### Dependence of the minimum direct gap of CsAu (CsCl type) on strain along [001] under uniaxial stress

The aim was to find the strain along [001] under uniaxial stress that brings the minimum direct gap of CsAu (CsCl type) to 1.19 eV, within 0.01 eV. The calculations used PBEsol in GPAW. No setting other than -3.6, -2.4, -1.2 and 0 % is accessible to the calculations.

At -2.4 %, the first calculation gave 1.23 eV. Since one run alone gives no direction and the value was too high, a second run followed at 0 %. It yielded 1.29 eV. A linear estimate from the last two runs places the target near -4.0 %. We used the nearest available setting, -3.6 %, and obtained 1.19 eV. This meets the tolerance. In total, the search required three runs.

The table that follows reports each run in the order of calculation.

\begin{tabular}{lr}
\hline
strain (\%) & minimum direct gap (eV) \\
\hline
-2.4 & 1.23 \\
0 & 1.29 \\
-3.6 & 1.19 \\
\hline
\end{tabular}